Which of 13 crystals with the spinel structure has a formation energy of -2.829 eV/atom, within 0.060 eV/atom? To answer this, the formation energy is calculated for one candidate at a time with MACE-MPA-0+D3(BJ) in MACE.

Known values of the mean atomic mass for all candidates appear in the table below.

```
candidate  mean atomic mass (u)
CdAl2O4                   32.91
ZnGa2O4                   38.40
Y2CdSe4                   86.59
MgAl2O4                   20.32
MgIn2O4                   45.42
ZnAl2O4                   26.19
Sc2CdO4                   38.05
MgGa2O4                   32.54
In2CdO4                   58.01
Al2CdS4                   42.09
CaY2Se4                   76.25
Sc2ZnO4                   31.33
Lu2MgS4                   71.78
```

For crystals with the spinel structure, earlier results indicate that the formation energy is mostly higher where the mean atomic mass is higher. This trend guides the choice.

The search starts with MgAl2O4, whose formation energy is found to be -3.215 eV/atom. A higher mean atomic mass is needed after this low result, and MgGa2O4, at 32.54 u, is calculated next, giving -2.370 eV/atom. According to a linear estimate from the last two results, the target corresponds to a mean atomic mass of about 25.90 u. The nearest remaining candidate is ZnAl2O4, at 26.19 u, which yields -2.841 eV/atom. This crystal is therefore the one sought, and the search ends.